Screening crystals that contain germanium by Young's modulus

Using SevenNet-0 in SevenNet 0.13.0, we calculate the Young's modulus of 11 crystals that contain germanium one at a time until one lies within 3.00 GPa of 130.40 GPa. Previous calculations provide the volume per atom of each candidate. The table lists them.

| candidate | volume per atom (Å³) |
|---|---|
| Ti2PdRuGe4 (Pm) | 16.215 |
| Co3RuSiGe (Pm) | 12.000 |
| CoNi3Si2Ge2 (Pm) | 12.727 |
| PdPt3Ge4 (Pm) | 16.801 |
| SiGeSnO6 (P1) | 15.268 |
| Si5Ge6C (P3m1) | 20.308 |
| Pd6Si2Ge (P-6) | 14.918 |
| Ge3Sn3N8 (P-6) | 14.906 |
| VMo3Si4Ge4 (Imm2) | 14.297 |
| Si3GeSn2 (P3m1) | 25.639 |
| IrRuSiGe (Pmn2_1) | 14.682 |

Earlier results for crystals that contain germanium show that those with a larger volume per atom mostly have a lower Young's modulus. This guides the choice of the next candidate.

Starting with Ti2PdRuGe4, we get 91.76 GPa. We need a higher value and therefore a smaller volume per atom. The next candidate, CoNi3Si2Ge2 (12.727 Å³), yields 97.55 GPa. Since the value is below the target, the next choice is Co3RuSiGe, whose volume per atom is smaller at 12.000 Å³. The result is 130.21 GPa. With this result the target of 130.40 GPa is met, and the search among the crystals is complete.